This search finds the pressure that gives FeS2 (Pa-3) a band gap of 1.732 eV, within 0.008 eV. Each run is an HSE06 calculation in VASP. Before these calculations, all structures had been relaxed with PBEsol. The accessible settings are limited to 0, 5, 10, 15 and 20 GPa.

Run one, at 0 GPa: 1.847 eV. The opening run, at an extreme setting, gave too high a value. That leaves settings on a single side. Next is 10 GPa, with a result of 1.772 eV.

Drawing a straight line through the last two points puts the target near 15.3 GPa. At 15 GPa, the nearest available setting, the value is 1.727 eV. The result lies close enough to 1.732 eV, within the tolerance, and the search is complete.